Using PBE in Quantum ESPRESSO, we look for the shear strain between [100] and [001] at which the minimum direct gap of Sc5InN6 (Cmmm) equals 0.416 eV to within 0.010 eV. Keep in mind that calculations are available only at 0, +1.5, +3 and +4.5 %, so the answer has to be one of these settings.

We start at 0 % and obtain 0.549 eV.
Result of the first run, at an extreme setting: too high. Settings on one side are therefore excluded, and +3 % is run next. It gives 0.448 eV.
Fitting a straight line to the last two results suggests +4.0 %. Rounding to the nearest available setting, we run +4.5 % and get 0.388 eV.
The search ends without a match. The neighbouring settings +3 % and +4.5 % give results on either side of 0.416 eV, and both fall outside the tolerance. Of the two, +4.5 % comes closest, at 0.388 eV. Interpolating linearly between them puts the target at about +3.8 %.

All runs discussed so far are collected below in the order in which they were made.

| strain (%) | minimum direct gap (eV) |
|---|---|
| 0 | 0.549 |
| 3 | 0.448 |
| 4.5 | 0.388 |